Which of the crystals of space group Pmm2 that contain palladium has the required bulk modulus

Among 11 crystals of space group Pmm2 that contain palladium, we want the one whose bulk modulus lies within 3 GPa of 201 GPa. We calculate the bulk modulus for one candidate at a time with MACE-MPA-0, using MACE.

Earlier calculations give the following values of formation energy for the candidates:

```
candidate    formation energy (eV/atom)
CoNi6Pd                          0.0355
MnFe2CoPd8                      -0.1114
Co5PdSi5Ge                      -0.3481
Ti2CuPd                         -0.2982
NiCu4PdSn2                      -0.1250
Fe3Ni4Pd4Pt                     -0.0921
CuAu2Pd3Sn2                     -0.2725
Ag3Pd3Sn2                       -0.2547
Mn2Ni6Pd3Pt                     -0.0934
Pd2SiGe                         -0.4251
FeNiPdPt                        -0.1322
```

In earlier results for crystals of space group Pmm2 that contain palladium, candidates with a higher formation energy mostly showed a higher bulk modulus. That trend guides the selection here. We start with NiCu4PdSn2. It gives 123 GPa. The result falls short, so we pick CoNi6Pd, with a higher formation energy of 0.0355 eV/atom. Its result is 201 GPa. That meets the requirement, and this crystal is the one the search was after. The search took two runs.